## Strain along [100] under uniaxial stress as a means of setting the maximum zone-centre phonon frequency without LO shift of BaTiO3 (P4mm)

We seek the strain along [100] under uniaxial stress at which the maximum zone-centre phonon frequency without LO shift of BaTiO3 (P4mm) equals 544.44 cm⁻¹ to within 2.00 cm⁻¹. The calculations use r2SCAN as implemented in the unnamed plane-wave code. Runs are limited to -2, -1, 0, +1 and +2 %, and no intermediate settings are available.

We begin at −2 %, which gives 570.98 cm⁻¹. At the extreme setting used first, the value was too high. Settings on one side are therefore the only ones left, and 0 % was tried next. It gave 551.62 cm⁻¹. A straight line through the last two runs reaches the target at about +0.7 %. The nearest available setting is +1 %, which gives 545.43 cm⁻¹. The deviation from the target is now within the tolerance. In all, three runs were made.

For reference, every run discussed so far is summarised below, in the order in which it was made.

```json
[
  {"strain (%)": -2, "max. phonon at Γ, no LO shift (cm⁻¹)": 570.98},
  {"strain (%)": 0, "max. phonon at Γ, no LO shift (cm⁻¹)": 551.62},
  {"strain (%)": 1, "max. phonon at Γ, no LO shift (cm⁻¹)": 545.43}
]
```